### Solution: tuning the mean nearest-neighbour distance of GeSnSe2S2 (single layer) through the share of Se replaced by Te

Problem: at which share of Se replaced by Te does the mean nearest-neighbour distance of GeSnSe2S2 (single layer) reach 2.583 Å, within 0.007 Å? I answer this with PBEsol calculations in GPAW. For the calculations, I am limited to 0, 25, 50, 75 and 100 %.

Starting at 100 %, I get 2.636 Å.

Starting from the extreme setting gave a value that is too high, so I move inward to 75 %. The result is 2.581 Å.

With this I have met the target of 2.583 Å after two runs.

I estimate by interpolation between the runs that exactly 2.583 Å corresponds to about 75.9 %.